This section determines, by PBE calculations in Quantum ESPRESSO, the biaxial strain in the (0001) plane that brings the mean nearest-neighbour distance of LiBiO3 (R-3c) to 1.928 Å within 0.004 Å. Only the settings -2, -1, 0, +1 and +2 % can be computed.

The search begins at 0 %, where the value obtained is 1.966 Å. The setting −2 % is chosen next, since the value so far is too high and stretching a crystal usually moves its atoms apart. The calculation at −2 % gives 1.926 Å. The tolerance is met, and no further runs are needed. The search took two runs. An interpolation between the runs puts the setting that gives exactly 1.928 Å near −1.90 %.